# Searching crystals that contain silver for a target maximum atomic spin moment

The target is a maximum atomic spin moment of 1.64 μB, within 0.05 μB. There are 9 crystals that contain silver to choose from. Candidates are calculated one by one, using WC in SIESTA. The table below shows the density of states near the Fermi level for each candidate. These values come from earlier calculations.

| candidate | structure | DOS within 0.2 eV of the Fermi level (states/eV per atom) |
|---|---|---|
| Ca2AgOsO6 | Fm-3m | 0.76 |
| CoCuAgSn | F-43m | 0.70 |
| CoAg | P4/mmm | 1.14 |
| TiAg | CsCl type | 0.86 |
| CoAg3 | Imm2 | 1.04 |
| Al2CoAg | P4/mmm | 0.33 |
| NiAgO2 | R-3m | 0.56 |
| Mn3Zn4Ag | Cmmm | 0.64 |
| NiCu2Ag | R-3m | 0.54 |

Among crystals that contain silver, a higher density of states near the Fermi level mostly goes with a larger maximum atomic spin moment. Earlier results show this. We use it to pick the next candidate.

First comes NiAgO2. Its result is 0.65 μB. This lies below the target. A higher density of states near the Fermi level should help. TiAg is taken next, with a density of states near the Fermi level of 0.86 states/eV per atom. The result is 0.92 μB. The result is below the target. A crystal with a higher density of states near the Fermi level is needed. CoAg3 has a density of states near the Fermi level of 1.04 states/eV per atom, and it gives 1.74 μB. Consider where the search now stands. Judging by the results and the search rule, the wanted density of states near the Fermi level lies between 0.86 states/eV per atom and 1.04 states/eV per atom. Every candidate still untried falls outside this interval. The best result so far is that of CoAg3. It reached 1.74 μB. The search therefore closes without a match.